## A target minimum direct gap among crystals that contain zirconium

The goal is to find, among 16 crystals that contain zirconium, one with a minimum direct gap of 2.25 eV to within 0.10 eV. We compute the minimum direct gap candidate by candidate, using PBE in CP2K 2026.2. For the structures, we used ones already relaxed with PBE+D3(BJ), a separate method from the one used here. Here is the mean atomic mass of each candidate, which is already known:

\begin{tabular}{lrr}
\hline
candidate & structure & mean atomic mass (u) \\
\hline
Sr2ZrGeO6 & Pmm2 & 43.5 \\
ZrPbI2O2 & P4mm & 97.4 \\
ZrHfS4 & P2/m & 66.3 \\
ZrHfS6 & Pm & 57.8 \\
CeZrS2O2 & R3m & 54.6 \\
ZrTiO4 & P-3m1 & 33.8 \\
ZrHf4Se10 & P-3m1 & 106.3 \\
Zr4Se3S5 & Pm & 63.5 \\
ZrHfSe4 & C2/m & 97.6 \\
Zr3HfSe6S2 & Pm & 82.5 \\
ZrHfSe4 & P-3m1 & 97.6 \\
Zr2SeS3 & P3m1 & 59.6 \\
ZrSb2H2O6 & P-3m1 & 39.3 \\
ZrHf2S6 & P-3m1 & 71.2 \\
ZrHf3Se4S4 & Pm & 89.2 \\
ZrO2 & CdI2 type & 41.1 \\
\hline
\end{tabular}

We can lean on earlier results here. For crystals that contain zirconium, a higher mean atomic mass mostly comes with a smaller minimum direct gap.

First up is ZrO2, at 4.42 eV.

That is too high, so a crystal with a higher mean atomic mass comes next: Zr3HfSe6S2, with a mean atomic mass of 82.5 u. It gives 0.27 eV.

Taking a straight line through the last two results, the target lands at a mean atomic mass near 62.7 u, so we try Zr4Se3S5, at 63.5 u, and get 0.47 eV.

The result lies below the target. The next candidate therefore has a lower mean atomic mass, namely Sr2ZrGeO6 at 43.5 u, and gives 2.22 eV.

So this is the crystal we were looking for.